Runs with PBEsol in VASP 6.6.1 were made to find the share of N replaced by P at which AlN (zinc blende) had a density of 3.266 g/cm³, within 0.040 g/cm³. The set of settings at which runs could be made was restricted to 0, 25, 50, 75 and 100 %.

A first calculation was made at 100 %. The result was 2.350 g/cm³. The first run sat at one end of the range of settings and fell short of the target. With settings left on one side only, 75 % was chosen next. It gave 2.568 g/cm³. The change was in the right direction but too small. A run further on, at 50 %, gave 2.783 g/cm³. The direction was right but the distance too short, so 0 % was tried next and gave 3.245 g/cm³. The result lay close enough to the target of 3.266 g/cm³, so the search stopped here.